At which pressure does the change in volume per atom of Cu2O (Pn-3m) reach −9.2 %, within 0.3 %? Calculations with PBEsol in VASP answer this. Calculations can be run only at the settings 4, 8, 12 and 16 GPa, so the answer has to be taken from among these values.

A first run is made at 4 GPa. It gives −2.8 %. The first run used a setting at one end of the available range, and its result was too high. Only settings on one side of it remain, so the next run uses 12 GPa, which gives −7.4 %. A straight line through the last two runs reaches the target at about 15.1 GPa. The nearest available setting is 16 GPa, which gives −9.3 %. This meets the target: at 16 GPa, the result is −9.3 %, after three runs in total.